**The pressure at which K3MoF6 (Fm-3m) reaches the wanted mean nearest-neighbour distance**

The mean nearest-neighbour distance of K3MoF6 (Fm-3m) should come to 2.1899 Å, within 0.0060 Å. I searched for the pressure that does this, using PBEsol in Quantum ESPRESSO 7.5. The calculations can only be done at 0, 5, 10 and 15 GPa, so those are the values to pick from.

At 10 GPa, the result was 2.2160 Å. The value so far is too high. We know that pressure usually brings the atoms closer together. So I tried 15 GPa next. It gives 2.1871 Å. This lies within the tolerance of the target. The search took two runs.